## Lattice parameter c of Ga2Cd3Pt3 (Pmm2) against pressure, aiming for a target value

Runs with PBEsol in GPAW 26.7.0 are used to pin down the pressure at which the lattice parameter c of Ga2Cd3Pt3 (Pmm2) equals 5.19 Å, to within 0.02 Å. Runs can only be done at 0, 4, 8 and 16 GPa. Nothing in between is available.

We begin at 0 GPa, which gives 5.36 Å. 4 GPa was chosen next because pressure usually shortens the lattice parameters and the last value was too high. It comes out at 5.19 Å. This meets the target of 5.19 Å to within the tolerance, and the search ends.